Here the question is which of 11 crystals of space group P-42m reaches a shear modulus of 20 GPa, within 2 GPa. We answer it by calculating one candidate after another with SevenNet-l3i5 in SevenNet 0.13.0. Earlier calculations supply the mean nearest-neighbour distance for all candidates, and the table below lists them.

| candidate | mean nearest-neighbour distance (Å) |
|---|---|
| Si6SnC | 2.14 |
| YAlGa2N4 | 1.99 |
| YAl2GaN4 | 1.99 |
| CdPtPb | 2.88 |
| Sc3In5N8 | 2.13 |
| ScAl2GaN4 | 1.95 |
| Zr2HfGeSe8 | 2.64 |
| Zr2HfGeS8 | 2.48 |
| Si6SnPb | 2.48 |
| TaCuAg2Te4 | 2.66 |
| ScAlGa2N4 | 1.96 |

Among crystals of space group P-42m, a larger mean nearest-neighbour distance mostly goes with a lower shear modulus, as earlier results show. The search uses this to pick candidates.

For the first candidate, YAlGa2N4, the calculation gives 52 GPa. That is too high, so the next candidate has a larger mean nearest-neighbour distance: Zr2HfGeS8, at 2.48 Å. It gives 21 GPa. The search therefore ends with this crystal, after two runs.